## Matching a set minimum optical phonon frequency within a group of crystals of space group Cm

Which of 16 crystals of space group Cm has a minimum optical phonon frequency of 46 cm⁻¹, within 4 cm⁻¹? We calculate the minimum optical phonon frequency for one candidate at a time. Each run uses PET-MAD-S 1.6 in UPET 0.3.1.

We start from known values. The table shows the bulk modulus of each candidate, taken from earlier calculations.

| candidate | bulk modulus (GPa) |
|---|---|
| Sn4TeSe2S5 | 42 |
| AlGa3P2N2 | 112 |
| Ge4Sb2IBr | 32 |
| GaIn5Sb3As3 | 49 |
| B8PN7 | 327 |
| Ta2W3CN4 | 296 |
| Ga6Sb5As | 51 |
| AlInBAs3 | 76 |
| Zn4TeSe3 | 56 |
| AlInBP3 | 92 |
| Sc5InN6 | 154 |
| AlIn2As2P | 63 |
| Be3Cd4Te6Se | 45 |
| Ta2NbV2C5 | 218 |
| Zr2Hf2SeS7 | 45 |
| Ta2Nb2CN3 | 275 |

Among crystals of space group Cm, a higher bulk modulus mostly goes with a higher minimum optical phonon frequency. This is known from earlier results. It guides the choice of candidates.

1. The first candidate is Sn4TeSe2S5. Its minimum optical phonon frequency comes out as 54 cm⁻¹.
2. This is too high. So we pick a crystal with a lower bulk modulus: Ge4Sb2IBr, with 32 GPa. It gives 44 cm⁻¹.

This is the crystal we were looking for. The search stops here.